## Finding the share of Al replaced by Ga that gives AlSb (wurtzite) a prescribed density

The question to be answered is at which share of Al replaced by Ga the density of AlSb (wurtzite) reaches 4.72 g/cm³, within 0.06 g/cm³. It is answered by calculations with MACE-MPA-0 in MACE 0.3.16. It is assumed that runs are possible at 0, 25, 50, 75 and 100 % and at no other settings.

A first run is made at 25 %, and a value of 4.43 g/cm³ is obtained.

This is too low, and from a single run the direction of the next step cannot be known. A second run is therefore made at 50 %, giving 4.73 g/cm³. This is within the tolerance, and the search is ended.